# Tuning the minimum direct gap of SiC (wurtzite) by pressure

At which pressure does the minimum direct gap of SiC (wurtzite) come to 5.55 eV, within 0.01 eV? Calculations with GLLB-SC in GPAW answer this. The structures used here come from an earlier relaxation with PBE. Runs are available only at the following settings: 0, 5, 10 and 15 GPa.

Starting at 0 GPa, the calculation gives 5.48 eV. The search started at one end of the range of settings. That first value was too low, so the search has to head the other way. Trying 5 GPa gives 5.52 eV. The last two runs, joined by a straight line, give an estimate of about 8.8 GPa. The next run therefore goes to 10 GPa, the nearest available setting, giving 5.55 eV. This is close enough to 5.55 eV, so no further runs are needed.